**Search for the pressure that gives Ge4TeSeS2 (I-4m2) a target density**

At which pressure does Ge4TeSeS2 (I-4m2) have a density of 5.7 g/cm³? A deviation of up to 0.1 g/cm³ is accepted. The search uses MACE-MPA-0 calculations run in MACE. No runs can be made at settings other than 0, 2, 4 and 8 GPa.

The search starts at 4 GPa. The result is 5.5 g/cm³. The current value is too low. It is known that pressure raises the density. The next setting is chosen on that basis. The run uses 8 GPa. It gives 5.7 g/cm³. This value is within the tolerance around the target of 5.7 g/cm³. The search is complete after two runs.